Tuning the volume per atom of NiPt3Si2Ge2 (Pm) by biaxial strain in the (100) plane

We search for the biaxial strain in the (100) plane that brings the volume per atom of NiPt3Si2Ge2 (Pm) to 16.00 Å³. The tolerance is 0.02 Å³. All runs use PBE in CP2K. Runs are possible only at 0, +1, +2 and +3 %.

We start at 0 %. The result is 15.53 Å³.
So far the result is too low. Since stretching a crystal usually gives it more volume, the next run uses +1 %. The result is 15.69 Å³.
A straight line through the last two runs reaches the target at about +2.9 %. The nearest available setting is +3 %. It gives 16.00 Å³.
The tolerance is met, so the search ends. It took three runs in total.